The target was a mean nearest-neighbour distance of 2.2873 Å for Co3NiGe2 (Pm), within 0.0030 Å, reached by varying the share of Ge replaced by Si. The calculations used PBEsol in VASP. Runs were possible only at 0, 25, 50, 75 and 100 %.

At 25 %, the first run gave 2.3295 Å. The value was above the target. With a single run the direction was unknown, so a second run followed at 75 %, giving 2.2991 Å. A linear estimate from the last two runs put the target near 94 %. The run at 100 %, the closest setting available, gave 2.2859 Å. This was within the tolerance, and the search for 2.2873 Å ended after three runs.